We sought the biaxial strain in the (0001) plane at which the mean nearest-neighbour distance of WC (WC type) reaches 2.2171 Å, within 0.0010 Å. The mean nearest-neighbour distance was calculated with SevenNet-0 in SevenNet 0.13.0. Only 0, +1, +2 and +3 % are available as settings for the runs.

Starting at 0 %, we obtain 2.2105 Å.

The current result is too low. Because stretching a crystal usually moves its atoms apart, the search moved to +1 %, which gave 2.2170 Å.

The result is close enough to 2.2171 Å, so no further runs were needed.